We search 14 films that contain germanium for an ionisation energy of 7.6 eV, allowing 0.2 eV either way. One candidate at a time, the ionisation energy is calculated with PBEsol in GPAW. Earlier calculations provide the mean nearest-neighbour distance of every candidate, as listed here.

| candidate | crystal structure | film | mean nearest-neighbour distance (Å) |
|---|---|---|---|
| SiGeO4(100) | Pmn2_1 | 7.0 Å | 1.771 |
| Ge2TeS(010) | Cm | 6.0 Å | 2.485 |
| Si2Ge2SnC(11-20) | P3m1 | 3.8 Å | 2.129 |
| In2Ge2O7(110) | C2/m | 5.2 Å | 1.838 |
| K3AuGe4(100) | Pmmn | 6.6 Å | 2.757 |
| BeGeAsP(11-20) | R3m | 3.8 Å | 2.189 |
| Mg2Ge(111) | – | 11 Å, Mg at the surface | 2.720 |
| GeO2(101) | rutile | 4.8 Å | 1.790 |
| GeSn2Te2Se(11-20) | P3m1 | 4.3 Å | 2.745 |
| BaMgGe(100) | P4/nmm | 4.6 Å | 2.852 |
| ZnGeP2(110) | I-42d | 7.7 Å | 2.301 |
| HfGeO4(001) | P2/c | 7.4 Å | 1.916 |
| ScAuGe(11-20) | P6_3mc | 8.6 Å | 2.605 |
| GeSnTeS(11-20) | R3m | 6.2 Å | 2.565 |

Earlier results show that, for films that contain germanium, the ionisation energy is mostly lower where the mean nearest-neighbour distance is larger. This is the rule we use to pick candidates. We begin with GeSnTeS(11-20), which gives 4.5 eV. We are too low, which points to a crystal with a smaller mean nearest-neighbour distance. With 1.916 Å, HfGeO4(001) fits, and it gives 5.8 eV. The result is below the target. We therefore move to a smaller mean nearest-neighbour distance and try GeO2(101) (1.790 Å), which gives 9.0 eV. Joining the last two results with a straight line points to a mean nearest-neighbour distance of about 1.845 Å. Among the remaining crystals, In2Ge2O7(110) is closest with 1.838 Å. It yields 7.5 eV. So this crystal is the one we were searching for, and we can stop here.